# Finding the strain along [110] under uniaxial stress that gives SiGe (I-4m2) a chosen maximum zone-centre phonon frequency without LO shift

Using GPAW 26.7.0 with r2SCAN, we search for the strain along [110] under uniaxial stress at which SiGe (I-4m2) reaches a maximum zone-centre phonon frequency without LO shift of 473.2 cm⁻¹, within 0.4 cm⁻¹. Calculations are available only at the following settings: 0, +1, +2 and +3 %.

A first run at 0 % yields 479.1 cm⁻¹. Since the first run already sat at one end of the range of settings and its value was too high, the remaining candidates all lie on one side of it. Of these, +1 % comes next, and it gives 476.4 cm⁻¹. Taking the last two runs and joining them with a straight line, we expect the target at roughly +2.2 %. The closest available setting, +2 %, gives 473.4 cm⁻¹. This lies close enough to the target, and we stop here.